**Finding the biaxial strain in the (001) plane that gives SrTi2PbO6 (P4/mmm) a wanted density**

At which biaxial strain in the (001) plane does the density of SrTi2PbO6 (P4/mmm) reach 6.77 g/cm³, within 0.02 g/cm³? We answer this with r2SCAN calculations in VASP. Keep in mind that runs can be done at -2, -1, 0, +1 and +2 % and nowhere in between.

Start with 0 %: the result is 6.67 g/cm³. Because stretching a crystal usually lowers its density, a value that is too low points to -2 %. That run gives 6.84 g/cm³.

Draw a straight line through the last two results: it hits the target near -1.2 %. The nearest setting we can use is -1 %, and it gives 6.76 g/cm³. This is within the tolerance, so the search stops here.